The in-plane stress of AlAs (wurtzite) was to be brought to -2.775 GPa, within 0.500 GPa, by choice of the biaxial strain in the (0001) plane. The runs used PBE in GPAW. No runs were possible between or beyond the listed settings, which were -3, -1.5, +1.5 and +3 %.

The run at +1.5 % came first and gave 2.207 GPa. So far the value had been too high. It is known that more stretching needs more tensile stress. On that basis -3 % was chosen next, and it gave -5.101 GPa. A linear estimate from the last two runs put the target at about -1.6 %. The run was made at -1.5 %, the nearest available, and gave -2.431 GPa. The result fell within the tolerance, and no further runs were needed.